Target volume per atom of GeBi4Te7 (P-3m1): scan over strain along [11-20] under uniaxial stress

The task was to find the strain along [11-20] under uniaxial stress at which the volume per atom of GeBi4Te7 (P-3m1) reached 33.43 Å³, within 0.03 Å³. This was answered with calculations using rev-vdW-DF2 in VASP 6.6.1. The available settings were 0, +1.2, +2.4 and +3.6 %, and no runs were made at other values.

Starting at 0 %, the calculation returned 33.35 Å³. The result was too low, and it is known that stretching a crystal usually gives it more volume. The search therefore moved to +2.4 %, which gave 33.62 Å³. The last two runs, joined by a straight line, pointed to about +0.7 %. The next run was therefore made at +1.2 %, the nearest available setting, and gave 33.49 Å³. No setting met the requirement. The neighbouring settings 0 % and +1.2 % gave results on either side of 33.43 Å³, and both were outside the tolerance. +1.2 % came closest, at 33.49 Å³, and linear interpolation placed the target at roughly +0.7 %.

Each run described above appears in the table that follows, in the order in which it was carried out.

```
strain (%)  volume per atom (Å³)
0                          33.35
2.4                        33.62
1.2                        33.49
```